Strain along [001] under uniaxial stress as a handle on the uniaxial stress of InP (zinc blende)

For InP (zinc blende), the task is to tune the strain along [001] under uniaxial stress until the uniaxial stress is -0.185 GPa to within 0.050 GPa. The calculations were done with CHGNet 0.3.0 in the chgnet package. We can only run at -3, -1.5, +1.5 and +3 %, which means the closest match among those is the best we can report.

Starting at +3 %, the result is 0.522 GPa. The current value is too high, and more stretching needs more tensile stress. That makes +1.5 % the sensible next step. It gave 0.491 GPa. Still not there, though the change went the right way. The next run, at -3 %, gives -0.453 GPa. Going by a straight line through the previous two points, the target should be near -1.7 %. At -1.5 %, the nearest setting on offer, the result is -0.197 GPa. That sits within the tolerance of the target, so no further runs are needed. Total: four runs.

The table below gathers every run from the steps above, in chronological order.

```json
[
  {"strain (%)": 3, "uniaxial stress (GPa)": 0.522},
  {"strain (%)": 1.5, "uniaxial stress (GPa)": 0.491},
  {"strain (%)": -3, "uniaxial stress (GPa)": -0.453},
  {"strain (%)": -1.5, "uniaxial stress (GPa)": -0.197}
]
```